Goal: find, among 10 crystals that contain antimony, one with an effective electron mass of 1.33 mₑ (±0.05 mₑ). Each candidate is calculated in turn with TASK in GPAW. Geometries come from an earlier relaxation with PBEsol.

Previous calculations provide the minimum direct gap for each candidate, listed below.

\begin{tabular}{lr}
\hline
candidate & minimum direct gap (eV) \\
\hline
MgSiSbN (P3m1) & 1.391 \\
ZrCoSb (half-Heusler) & 2.189 \\
GaSb (zinc blende) & 0.890 \\
B3Sb2As (Imm2) & 1.683 \\
Ga3SbP2 (I-4m2) & 1.326 \\
Li3Sb (P6\_3/mmc) & 2.989 \\
InAlSb2 (P3m1) & 1.336 \\
RbMnSb (P4/nmm) & 1.979 \\
Al2SbAs (P3m1) & 1.619 \\
Ca3SbN (Pm-3m) & 1.404 \\
\hline
\end{tabular}

The choice uses a trend from earlier results for crystals that contain antimony: where the minimum direct gap is larger, the effective electron mass is mostly larger too.

First candidate B3Sb2As, result 0.28 mₑ. As the value fell short of the target, ZrCoSb, whose minimum direct gap is larger at 2.189 eV, was calculated next and gave 1.82 mₑ. A straight line through the last two results puts the target at a minimum direct gap of about 2.028 eV. Closest among those left is RbMnSb (1.979 eV), which gives 1.32 mₑ. So this one matches 1.33 mₑ, and the search ends here.